At which biaxial strain in the (010) plane does the volume per atom of Ba3ZrTi2O9 (Pmm2) reach 13.95 Å³, within 0.03 Å³? Calculations with PBEsol in VASP answer this. Runs are possible only at the following settings: 0, +1, +2 and +3 %.

Starting at 0 % gives 13.41 Å³. So far the result is too low, and because stretching a crystal usually gives it more volume, the search moves to +1 %: 13.60 Å³. A straight line through the last two runs reaches the target at about +2.8 %. The nearest available setting, +3 %, gives 13.97 Å³. That is close enough to the target, so the search stops here.